For HfTiO4 (C2), which biaxial strain in the (001) plane gives a volume per atom of 13.188 Å³, within 0.020 Å³? I find out by running optB88-vdW calculations in SIESTA 5.4.2. Runs are available at -2, -1, 0, +1 and +2 % and at no other setting.

I begin with 0 %, which yields 12.973 Å³.

The current result is too low. I use the fact that stretching a crystal usually gives it more volume to choose the side, and run +2 %. The result is 13.187 Å³.

That is within the tolerance, which ends the search.